## Finding a target net spin moment per atom within crystals that contain platinum

Among 13 crystals that contain platinum, we look for a net spin moment per atom of 0.75 μB, allowing a tolerance of 0.06 μB. The net spin moment per atom is computed with PBEsol in Quantum ESPRESSO, one candidate at a time.

The table below lists the density of states near the Fermi level of the candidates, as obtained in earlier calculations.

| candidate | structure | DOS within 0.2 eV of the Fermi level (states/eV per atom) |
|---|---|---|
| Co6NiPt | P4/mmm | 1.1 |
| FeCoNiPt | P2/m | 0.9 |
| Co3PtRh | R3m | 1.2 |
| Co2PdPt | C2/m | 1.0 |
| Fe4Co5Pt | Cmmm | 0.9 |
| CoNi6Pt | Fm-3m | 1.5 |
| Mn2PdPt | Pmmm | 0.5 |
| Co3Cu2Pt | Cmmm | 1.2 |
| FeNi2Pt | Cmmm | 1.0 |
| Co3PdPt3 | R3 | 1.0 |
| Fe6CoPt | P4/mmm | 0.6 |
| TiPt4Mo | F-43m | 1.0 |
| MnFeNi5Pt | Pmm2 | 0.8 |

For crystals that contain platinum, earlier results indicate that the net spin moment per atom is mostly smaller when the density of states near the Fermi level is higher. The search makes use of this. For Fe4Co5Pt, the first candidate, the net spin moment per atom comes out as 1.95 μB. This is too high, so a crystal with a higher density of states near the Fermi level comes next: CoNi6Pt, whose density of states near the Fermi level is 1.5 states/eV per atom. It gives 0.74 μB. This crystal is therefore the one that was sought, and the search ends after two runs.